I search for the thickness of a film with (10-10) faces that brings the band gap of Sc2InN3 (P-3m1) to 0.464 eV ± 0.006 eV, calculating with r2SCAN in the unnamed code. I can run calculations only at the following settings: 5.6, 8.4, 11.2 and 14 Å.

My first run is at 5.6 Å. It gives 0.000 eV. My first run used the setting at one end of the range, and its result came out too low. That leaves only settings on one side, so I ran 8.4 Å next, which gives 0.415 eV. Since the last step helped but did not suffice, I go further, to 11.2 Å, and obtain 0.464 eV. The value is close enough to 0.464 eV, so I end the search after three runs.